# Which of the crystals that contain phosphorus has the wanted effective hole mass?

This example searches among 11 crystals that contain phosphorus. The goal is an effective hole mass of 0.34 mₑ, within 0.01 mₑ. Each run calculates one candidate with GLLB-SC in GPAW 26.7.0. The atomic positions and cells had already been relaxed with PBE. Earlier calculations give the minimum direct gap of each candidate. They are listed below.

<table>
<tr><th>candidate</th><th>structure</th><th>minimum direct gap (eV)</th></tr>
<tr><td>AlP</td><td>zinc blende</td><td>4.61</td></tr>
<tr><td>GaAlP2</td><td>R3m</td><td>2.88</td></tr>
<tr><td>Ga3As2P</td><td>Cm</td><td>1.17</td></tr>
<tr><td>AlIn2P3</td><td>I-4m2</td><td>2.21</td></tr>
<tr><td>MgSnP2</td><td>I-42d</td><td>2.41</td></tr>
<tr><td>Al2GaP3</td><td>P3m1</td><td>3.19</td></tr>
<tr><td>Al2SbP</td><td>R3m</td><td>1.24</td></tr>
<tr><td>AlGa4P5</td><td>Imm2</td><td>2.77</td></tr>
<tr><td>Ga4B3P7</td><td>Cm</td><td>1.26</td></tr>
<tr><td>MgSiP2</td><td>I-42d</td><td>2.53</td></tr>
<tr><td>Mg2Cd2P2BrCl</td><td>C2</td><td>3.57</td></tr>
</table>

Among crystals that contain phosphorus, a larger minimum direct gap mostly goes with a larger effective hole mass. This is known from earlier results, and it guides our choice.

The first candidate is AlIn2P3. Its effective hole mass comes out as 0.25 mₑ. We are too low. A crystal with a larger minimum direct gap should help. MgSnP2 has 2.41 eV and gives 0.34 mₑ. The search ends here, since this crystal is the one we looked for.